**Maximum instantaneous d-shell moment across crystals that contain vanadium: finding a suitable candidate**

Using PBEsol+DMFT in w2dynamics, we calculate the maximum instantaneous d-shell moment of 12 crystals that contain vanadium one by one until we find a value within 0.02 μB of 2.17 μB. Keep in mind that the geometries come from an earlier relaxation with PBEsol. The DMFT results are for the paramagnetic state at 600 K. Earlier calculations give the following values of maximum lasting d-shell moment for the candidates:

| candidate | structure | max. lasting moment of a d shell (μB) |
|---|---|---|
| TaV3C4 | Pm-3m | 0.12 |
| ZrTaV4 | F-43m | 0.28 |
| Nb3VCN3 | P3m1 | 0.19 |
| V3W | P4/mmm | 0.39 |
| V2CdO6 | C2/m | 0.00 |
| VSnO2 | R-3m | 1.94 |
| NbV3C4 | Pm-3m | 0.16 |
| CsVSb | P4/nmm | 1.30 |
| Ti3VS6 | R-3 | 2.09 |
| VPd3 | I4/mmm | 0.94 |
| TaVSe5 | P-1 | 0.88 |
| VC | Cmcm | 0.08 |

We rely on a trend seen earlier for crystals that contain vanadium: where the maximum lasting d-shell moment is larger, the maximum instantaneous d-shell moment is mostly larger as well. This helps decide which candidate comes next. We start with Nb3VCN3. It gives 1.73 μB. The result falls short, so we pick CsVSb, with a larger maximum lasting d-shell moment of 1.30 μB. Its result is 2.29 μB. According to a straight line through the two most recent results, the target corresponds to a maximum lasting d-shell moment of about 1.06 μB. The candidate closest to this value is VPd3, with 0.94 μB, and it produces 2.15 μB. This is close enough to the target, and the search among the candidates ends here after three runs.